Finding the shear strain between [100] and [010] that gives BaSrZr2O6 (Amm2) the wanted band gap

Using PBEsol in VASP 6.6.1, we looked for the shear strain between [100] and [010] at which the band gap of BaSrZr2O6 (Amm2) comes to 3.186 eV, allowing a deviation of 0.006 eV. The available runs are restricted to 0, +1.12, +2.25 and +3.38 %, and intermediate settings were not computed.

The search began at 0 %, where the value is 3.206 eV. With the first run at an extreme setting giving too high a value, there was only one way to go, and +2.25 % was run next, giving 3.142 eV. A linear estimate from the last two runs points to about +0.7 %. We used +1.12 %, as near to this as possible, and found 3.184 eV. The result falls within the tolerance, so no further runs are needed. In total the search took three runs.